**Screening crystals that contain tungsten by density**

The task: among 10 crystals that contain tungsten, find one with a density of 7.29 g/cm³, within 0.30 g/cm³. Each candidate is calculated in turn with PBE in VASP.

We already have the mean atomic mass for all candidates:

```
candidate	structure	mean atomic mass (u)
Sr3W4	Pm-3m	142.6
TiW3Te	Pm-3m	145.4
Nb2WS2	P-6m2	86.8
DyW2	Pmmn	176.7
WSi2C3	P-6m2	46.0
TbW	WC type	171.4
Ti4W	R-3m	75.1
TiW2	CdI2 type	138.5
Y2W	Pnnm	120.6
W3Ge2	R-3m	139.4
```

The choice is guided by earlier results. In crystals that contain tungsten, a higher mean atomic mass mostly comes with a higher density. For TiW3Te, the first candidate, the calculation gives 10.61 g/cm³. The value is above the target. Next is Y2W, with a lower mean atomic mass of 120.6 u. It gives 7.14 g/cm³. The result matches 7.29 g/cm³ within the tolerance. The search among the crystals stops here.